The task is to pick out, from 13 crystals of space group R3m, one with a volume per atom of 23.7 Å³ within 0.9 Å³. The candidates are calculated singly with PET-MAD-S 1.6 in UPET.

Each candidate's mean atomic mass is known in advance, and the list is below.

| candidate | mean atomic mass (u) |
|---|---|
| Mo4Ge3Sn | 90.0 |
| B5SbAsP3 | 34.4 |
| GaIn6As7 | 91.6 |
| Zn4HgS5 | 62.2 |
| InAgSe2 | 95.2 |
| Cs2GaTlI3F3 | 97.8 |
| SnPbAs2 | 118.9 |
| Si3Sn | 50.7 |
| Al3Ga2As2P3 | 46.3 |
| HfSi4GeN8 | 34.0 |
| Al2InBSb4 | 83.3 |
| In2Ag | 112.5 |
| ZnSnSbAs | 95.2 |

Previous calculations on crystals of space group R3m show a pattern: where the mean atomic mass is higher, the volume per atom is mostly larger as well. This steers our choice.

Starting with Cs2GaTlI3F3, we get a volume per atom of 34.8 Å³. The value is too high, so we went for Si3Sn, which has a lower mean atomic mass of 50.7 u. It gives 23.6 Å³. That matches the target of 23.7 Å³, so this crystal is our answer and the search is done.